Target band gap 1.489 eV, tolerance 0.100 eV, among 13 crystals of space group Imma. Calculations one candidate at a time, r2SCAN in the unnamed plane-wave code. Candidates and their formation energy from prior calculations:

\begin{tabular}{lr}
\hline
candidate & formation energy (eV/atom) \\
\hline
SrRuO3 & -2.05 \\
BaTi2SnO7 & -2.76 \\
ZnCdSb2O7 & -1.52 \\
ZrPtS4 & -1.04 \\
LiWSbO6 & -1.95 \\
MgAlGaO4 & -2.81 \\
TiCoCu & -0.06 \\
CoNi3Si8 & -0.40 \\
Nb2ZnCdO7 & -2.30 \\
TaNbC2 & -0.72 \\
CsWSbO6 & -2.10 \\
Si2Sn & 0.15 \\
RuW & 0.13 \\
\hline
\end{tabular}

The choice of candidate relies on earlier results for crystals of space group Imma, in which a higher formation energy mostly came with a smaller band gap. Starting with TiCoCu, the band gap comes out as 0.000 eV. Being below the target, this result points to a crystal with a lower formation energy. TaNbC2, whose formation energy is −0.72 eV/atom, gives 0.000 eV. A lower formation energy should raise the result. Candidate ZnCdSb2O7 (−1.52 eV/atom) gives 1.526 eV. This crystal is the one sought. Search complete.